For Si3N4 (P6_3/m), we look for the pressure that gives a minimum direct gap of 4.399 eV within 0.007 eV. Each run is a calculation with PBEsol in VASP. Runs are available at 0, 2.5, 5 and 7.5 GPa and at no other settings.

A first calculation is made at 7.5 GPa. The result is 4.478 eV.

An initial value above the target, obtained at the limit of the range, left settings on only one side to try. Next was 5 GPa: 4.447 eV.

According to a straight line through the last two points, the target lies at roughly 1.1 GPa. At 0 GPa, the nearest available setting, the value is 4.380 eV.

A linear estimate from the last two runs places the target near 1.4 GPa. We therefore run at 2.5 GPa, the closest setting available, and obtain 4.414 eV.

The settings 0 GPa and 2.5 GPa are neighbours, and the target of 4.399 eV lies between their results, but neither result is within the tolerance. The closer of the two is 2.5 GPa, with 4.414 eV. A straight line between the two results reaches the target at about 1.4 GPa.